### A target minimum direct gap among crystals that contain indium

Task: among 17 crystals that contain indium, find one whose minimum direct gap is 2.01 eV, within 0.10 eV. The minimum direct gap comes from PBEsol calculations in GPAW, done one at a time. Relaxation of the structures was done earlier, using PBE.

The mean atomic mass is already known for every candidate:

```
candidate    structure  mean atomic mass (u)
ScZnInC2         P-4m2                 49.84
In2O3             Ia-3                 55.53
Ga4In4As3P5         Cm                 69.86
AlIn3O6             R3                 46.74
Sc3InO6             Cm                 34.57
Al3InN4             Pm                 31.47
In2Ge2O7          C2/m                 44.26
Al2Ga3InN6       P-4m2                 38.50
Na3In2Cl5         C2/m                 47.59
ScIn2BN4            Pm                 42.68
Sc2InN3           Immm                 41.13
GaIn3O6             Cm                 51.02
ScGa2InO6           R3                 39.52
Ga7InAs3P5          Cm                 61.41
LuInSi2O7           C2                 41.63
Sc2GaInS6           R3                 46.68
ZnAlInO4          Imma                 38.74
```

Previous results for crystals that contain indium suggest a link: a higher mean atomic mass mostly comes with a smaller minimum direct gap. The choice of candidates follows this.

The first calculation, for Ga7InAs3P5, gives 0.75 eV. The value lies below the target, so the next candidate needs a lower mean atomic mass. ScZnInC2, with 49.84 u, gives 0.24 eV. Contrary to the rule of thumb, ScZnInC2 takes the value away from the target. So the mean atomic mass does not settle everything. The search proceeds. Since the value is too low, Al3InN4 is chosen next for its lower mean atomic mass, 31.47 u. It gives 1.96 eV. The result meets the target value 2.01 eV. This crystal is the one sought, found after three runs.